# How the shear strain between [11-20] and [1-100] controls the mean nearest-neighbour distance of LaScAlBiO6 (R3)

Using UPET 0.3.1 and PET-OMAD-S, we look for the shear strain between [11-20] and [1-100] at which the calculated mean nearest-neighbour distance of LaScAlBiO6 (R3) equals 2.0303 Å, allowing a deviation of 0.0006 Å. The calculations in this exercise can only be run at the following settings: 0, +1.8, +3.6 and +5.4 %.

Our first run is at 0 %, and it comes out at 2.0343 Å.

Since the first run already sat at an end of the range and came out too high, the search can only move the other way. +1.8 % gives 2.0301 Å.

The value 2.0301 Å at +1.8 % meets the target, so we stop here, having made two runs.

An interpolation between the runs places the exact value of 2.0303 Å at about +1.71 %.